### Looking among crystals of space group P3m1 for one with a given shear modulus

Among 11 crystals of space group P3m1, which one reaches a shear modulus of 103.8 GPa, within 3.0 GPa? Candidates are calculated one by one with SevenNet-0 in SevenNet 0.13.0.

Here is the mean nearest-neighbour distance for each candidate, taken from earlier calculations:

```
candidate   mean nearest-neighbour distance (Å)
TiWC                                     2.1100
Zn2CdHgS4                                2.4151
Mg3TeS2                                  2.5222
Mg2HgTe2Se                               2.7575
In2NiAuPd2                               2.7115
Ga3SbP2                                  2.4090
MgMnO2                                   2.0320
Si5SnC6                                  1.9156
ScInN2                                   2.1284
AlGa3In2N6                               1.9888
InNiCu                                   2.5534
```

The choice is guided by a trend seen in earlier results for crystals of space group P3m1: a larger mean nearest-neighbour distance mostly goes with a lower shear modulus.

1. First up is Mg2HgTe2Se, which gives 11.8 GPa.
2. That is too low, so a crystal with a smaller mean nearest-neighbour distance comes next: Si5SnC6, whose mean nearest-neighbour distance is 1.9156 Å. It gives 102.9 GPa.

So Si5SnC6 does it, giving 102.9 GPa, after two runs.